## The maximum zone-centre phonon frequency without LO shift across crystals of space group C2/m: finding a match

The task is to find, among 16 crystals of space group C2/m, a crystal whose maximum zone-centre phonon frequency without LO shift is 656.07 cm⁻¹ to within 20.00 cm⁻¹. Each candidate is calculated in turn with PET-OMAD-S, using UPET 0.3.1. The following table shows the bulk modulus for each candidate, as obtained in earlier calculations.

| candidate | bulk modulus (GPa) |
|---|---|
| YScAl2N4 | 192.07 |
| Zr2Hf5N7 | 259.20 |
| Hf6CN5 | 261.73 |
| TaV2MoC4 | 293.75 |
| AgAu6 | 150.34 |
| InCuTe2 | 62.07 |
| Ca6GaAu | 23.86 |
| WAs2 | 149.12 |
| VW2Si4Ge2 | 191.90 |
| YAl2GaN4 | 197.26 |
| Ti6C5N | 268.73 |
| Na4AlAgSn2 | 21.55 |
| VWSi4 | 195.05 |
| Y6GaInN8 | 164.29 |
| Zr3CN2 | 231.98 |
| Sc2Si2O7 | 164.18 |

Earlier results for crystals of space group C2/m show that those with a higher bulk modulus mostly have a higher maximum zone-centre phonon frequency without LO shift, and we use this to guide the choice of candidates.

As a first candidate we take InCuTe2, which gives 137.75 cm⁻¹. Since we are below the target, the next candidate should have a higher bulk modulus. We choose Zr3CN2, whose bulk modulus is 231.98 GPa, and get 588.52 cm⁻¹. A straight line through the last two results puts the target at a bulk modulus of about 257.44 GPa. Nearest remaining: Zr2Hf5N7 (259.20 GPa), which gives 564.85 cm⁻¹. The result for Zr2Hf5N7 moved away from the target, against the rule of thumb, so the bulk modulus is not all that counts. We continue the search. Because the value is below the target, we look for a higher bulk modulus and take TaV2MoC4 (293.75 GPa). Its result is 721.85 cm⁻¹. A straight line through the last two results puts the target at a bulk modulus of about 279.27 GPa. Of the candidates left, Ti6C5N is closest, at 268.73 GPa. It gives 717.10 cm⁻¹. The result lies above the target. Following the rule of thumb, we pick a crystal whose bulk modulus is lower, namely Hf6CN5 (261.73 GPa), and obtain 645.45 cm⁻¹. With this result the search is over, because this crystal is the one being sought.